The question is which of 10 point defects in crystals that contain nickel has a substitution energy of 0.562 eV, within 0.100 eV. It is answered by calculating the substitution energy of the candidates one by one, with HSE06 in the unnamed plane-wave code.

The table below gives the change in volume per atom for each candidate, as obtained in earlier calculations.

```
candidate  crystal structure                      defect  change in volume (%)
In2Ni3Se2               R-3m  Pt-doped, cell of 28 atoms                  1.50
Ni2SiO4               spinel  Fe-doped, cell of 28 atoms                  0.87
MgGa3Ni4                R-3m  In-doped, cell of 32 atoms                  1.66
V3Ni                   Pm-3n  Ti-doped, cell of 32 atoms                  0.72
LaNiAuSn2               Cmme  Sb-doped, cell of 30 atoms                 -0.01
GeNi2O4               spinel  Pb-doped, cell of 28 atoms                  4.32
AlNi               CsCl type  Sc-doped, cell of 32 atoms                  4.06
Al3Ni2                 P-3m1  Sn-doped, cell of 30 atoms                  1.53
NiSi2               fluorite  Mn-doped, cell of 24 atoms                  0.00
HfNi2Si2              I4/mmm  Ag-doped, cell of 25 atoms                  2.49
```

For point defects in crystals that contain nickel, the change in volume per atom and the substitution energy have mostly risen together in earlier results: a larger change in volume per atom went with a higher substitution energy. The next candidate is chosen on this basis.

The search is started with Sc-doped AlNi. Its substitution energy comes out as 2.465 eV. A smaller change in volume per atom should bring the value down, so In-doped MgGa3Ni4 is chosen, with 1.66 %. Its result is 0.796 eV. From the last two results, a straight line suggests a change in volume per atom of about 1.32 %. The candidate closest to this is Pt-doped In2Ni3Se2, with 1.50 %, and a value of -0.309 eV is found. The value is too low. The next candidate is therefore Sn-doped Al3Ni2, whose change in volume per atom of 1.53 % is larger, and 0.596 eV is found for it. Since the result is close enough to the target, 0.562 eV, this crystal is taken as the answer.